This search covers 9 crystals that contain aluminium. The aim is a formation energy of -0.239 eV/atom, with a tolerance of 0.020 eV/atom, and the formation energy is computed with PBE in VASP for one candidate at a time.

We start from the volume per atom of each candidate, which earlier calculations provide:

| candidate | structure | volume per atom (Å³) |
|---|---|---|
| Ba2TaAlO6 | Fm-3m | 13.1 |
| Al2GaIn3N6 | Cm | 13.4 |
| V6AlAs | Pm-3 | 13.6 |
| HfCrAl | Pm | 16.2 |
| HoZn4Al4Ni4 | I4/mmm | 14.2 |
| AlGaIn2As4 | P-42m | 26.5 |
| AlGa5Sb5As | Cm | 29.0 |
| AlCuIr | C2/m | 13.6 |
| Al3CoNiRu | P3m1 | 12.4 |

Earlier results for crystals that contain aluminium show that those with a larger volume per atom mostly have a higher formation energy. We use this to guide the choice of candidates.

The first candidate is V6AlAs, and its formation energy comes out as -0.300 eV/atom. The target lies higher, so we went to a crystal with a larger volume per atom: HoZn4Al4Ni4, at 14.2 Å³, which gives -0.448 eV/atom. The result for HoZn4Al4Ni4 moved away from the target, against the rule of thumb, so the volume per atom is not all that counts. Since the value is too low, we picked HfCrAl, which has a larger volume per atom of 16.2 Å³. The result is -0.246 eV/atom. This crystal meets the target within the tolerance, so no further candidates were needed after three runs.